**Screening films with (11-20) faces that contain oxygen for a given surface energy**

The task is to find, among 11 films with (11-20) faces that contain oxygen, one whose surface energy is 1.39 J/m² to within 0.05 J/m². Each candidate is calculated in turn with PBE in SIESTA.

Before starting, it helps to look at what is already known. The mean nearest-neighbour distance of each candidate has been calculated before and is given below.

```
candidate        crystal structure    film  mean nearest-neighbour distance (Å)
YScO3(11-20)                  P3m1   5.3 Å                                 2.05
Tl2CO(11-20)                  P3m1   7.7 Å                                 2.27
Ag2O(11-20)              CdI2 type  12.8 Å                                 2.30
ScInCdO4(11-20)                R3m   7.0 Å                                 2.10
ZnO(11-20)                wurtzite   6.6 Å                                 1.93
Sr2SO(11-20)                  R-3m   7.8 Å                                 2.51
LaCuO2(11-20)                 R-3m   7.6 Å                                 1.95
Ti2O(11-20)              CdI2 type   4.5 Å                                 2.00
LiTaO3(11-20)                  R3c   7.7 Å                                 1.92
LiNiSO(11-20)                  R3m   9.1 Å                                 2.00
BeO(11-20)                wurtzite  10.8 Å                                 1.62
```

Among films with (11-20) faces that contain oxygen, a larger mean nearest-neighbour distance has mostly gone with a lower surface energy in earlier results. This tells us where to look first. We begin with ScInCdO4(11-20), which gives 1.01 J/m². That is too low, so we turn to a crystal with a smaller mean nearest-neighbour distance: ZnO(11-20), with 1.93 Å. It gives 1.12 J/m². Since we are below the target, we move to a smaller mean nearest-neighbour distance. The candidate is LiTaO3(11-20) (1.92 Å), and it gives 1.35 J/m². With 1.35 J/m², LiTaO3(11-20) is within range of 1.39 J/m². The search took three runs.